**The biaxial strain in the (001) plane at which AlGa6InN8 (P-42m) attains a chosen volume per atom**

We ask at which biaxial strain in the (001) plane the volume per atom of AlGa6InN8 (P-42m) reaches 11.76 Å³, within 0.01 Å³, and answer this with PBEsol calculations in VASP. Runs are available at -1, -0.5, 0, +0.5 and +1 % and at no other settings.

A first run at 0 % returns 11.71 Å³.

The value so far is too low. Since stretching a crystal usually gives it more volume, the next run moved to +0.5 %, which gave 11.76 Å³.

This is within the tolerance of the target value, so the search ends here after two runs.